The task is to find, among 9 crystals of space group Imm2 that contain tin, one with a band gap of 0.39 eV, give or take 0.03 eV. Each candidate is calculated in turn with r2SCAN in GPAW.

The following table shows the formation energy of each candidate. These values come from earlier calculations.

\begin{tabular}{lr}
\hline
candidate & formation energy (eV/atom) \\
\hline
Si4GeSn & 0.064 \\
Si2Sn & 0.120 \\
Si2SnPbC2 & 0.316 \\
CsRbSnI5Cl & -1.299 \\
BaSrSn2Se6 & -1.070 \\
CsRbSnI5F & -1.478 \\
GeSn5C4 & 0.694 \\
GeSnC & 0.605 \\
CsRbSnI5Br & -1.269 \\
\hline
\end{tabular}

Earlier results for crystals of space group Imm2 that contain tin show a pattern. Those with a higher formation energy mostly have a smaller band gap. That helps steer the search.

The first calculation is for CsRbSnI5F. It yields 0.99 eV. This is above the target. A candidate with a higher formation energy should help, and Si4GeSn has one, at 0.064 eV/atom. Its result is 0.37 eV. Si4GeSn meets the target with 0.37 eV. That took two runs.